Finding the share of S replaced by Te at which HfSiS (P4/nmm) reaches a target mean nearest-neighbour distance

To find the share of S replaced by Te at which the mean nearest-neighbour distance of HfSiS (P4/nmm) is 2.74 Å, within 0.01 Å, I ran a series of calculations with PBEsol in GPAW 26.7.0. Bear in mind that the calculations can be set up at 0, 25, 50, 75 and 100 % and at no other settings.

The first setting was 25 %, with a result of 2.60 Å. The value was too low. A single run says nothing about the direction, so the second run went to 75 %, where the result was 2.69 Å. The value moved toward the target without reaching it, so the next run was at 100 %, further in the same direction, and came out at 2.75 Å. This run, at 100 %, gave 2.75 Å, which is close enough to 2.74 Å, and so three runs were enough. Interpolating between the runs, exactly 2.74 Å would be reached at about 95.8 %.